Here the question is which of 15 crystals of space group Cc has a minimum direct gap of 2.743 eV, within 0.200 eV. To answer it, I calculate the minimum direct gap with PBE0@PBE in GPAW 26.7.0, one crystal at a time. The crystal structures used here had already been relaxed with PBE. The following list shows the mean atomic mass of all candidates, which is available before the search begins.

| candidate | mean atomic mass (u) |
|---|---|
| HfSi2N4 | 42 |
| In2PbO4 | 72 |
| SiGeSnS6 | 46 |
| SiGeN2O | 29 |
| SiCO4 | 17 |
| GeO2 | 35 |
| Ga2Te3 | 104 |
| AlGa2N3 | 35 |
| Al3SbP2 | 44 |
| SiO2 | 20 |
| Ga2PbO4 | 59 |
| InP3O9 | 27 |
| Na3WN3 | 42 |
| Ga2S3 | 47 |
| In2Se3 | 93 |

Earlier results on crystals of space group Cc link a higher mean atomic mass to a smaller minimum direct gap in most cases, and I rely on that when picking candidates.

I start with GeO2, whose minimum direct gap comes out as 5.792 eV.

The result lies above the target. Next I take In2PbO4, with a higher mean atomic mass of 72 u, and obtain 4.420 eV.

To bring the value down, I go to a crystal with a higher mean atomic mass: In2Se3 (93 u). It gives 2.048 eV.

My three runs did not turn up the crystal I was after. Judging by the results and by the rule that steered the search, its mean atomic mass ought to lie between 72 u and 93 u. I have no untried candidate there, so I stop. The best I found was In2Se3, at 2.048 eV.